This report covers a search for the strain along [001] under uniaxial stress that gives GeSnSb4Te8 (Cm) a transverse strain of 0.053 % within 0.010 %, based on PET-MAD-S 1.6 calculations in UPET. Calculations are restricted to the settings -2, -1, +1 and +2 %.

At +1 %, the first calculation yields -0.058 %. Status: the value is too low. It is known that a crystal that is stretched in one direction usually shrinks across it. Setting -2 % lies on the side this indicates, and its result is 0.112 %. By a linear estimate the target lies at about -1.0 %. The nearest setting, -1 %, is run next and gives 0.047 %. This agrees with the target within tolerance, which ends the search.

The following table records each of the runs above in the sequence in which they were made.

| strain (%) | transverse strain (%) |
|---|---|
| 1 | -0.058 |
| -2 | 0.112 |
| -1 | 0.047 |